Task: among 9 crystals of space group C2/m that contain silicon, find one whose Debye temperature is 406 K, within 10 K. The Debye temperature comes from MACE-MPA-0 calculations in MACE, done one at a time.

The table below gives the mean nearest-neighbour distance of every candidate, taken from earlier calculations.

| candidate | mean nearest-neighbour distance (Å) |
|---|---|
| Co3Ir2Si10 | 2.3247 |
| Si5C | 2.0397 |
| Co3Pd2Si10 | 2.3206 |
| ZrTiCo4Si4 | 2.3506 |
| Sc2Si2O7 | 1.7235 |
| Zr2Si3GeN8 | 1.8877 |
| YScSi2O7 | 1.7406 |
| Co3Pt2Si10 | 2.3240 |
| Co3Ni2Si10 | 2.3182 |

Earlier results for crystals of space group C2/m that contain silicon show that those with a larger mean nearest-neighbour distance mostly have a lower Debye temperature. This guides the choice of the next candidate.

First comes Co3Pt2Si10, with a Debye temperature of 369 K. Too low. The search moves to a smaller mean nearest-neighbour distance and takes Co3Ni2Si10 (2.3182 Å). Its result is 530 K. That is too high, so the next candidate has a larger mean nearest-neighbour distance: Co3Pd2Si10, with 2.3206 Å. It gives 429 K. No match was found. Judging by the results so far and the rule behind the search, the mean nearest-neighbour distance of the wanted crystal should lie between 2.3206 Å and 2.3240 Å. No candidate left to try has a mean nearest-neighbour distance in that interval. The closest was Co3Pd2Si10, at 429 K.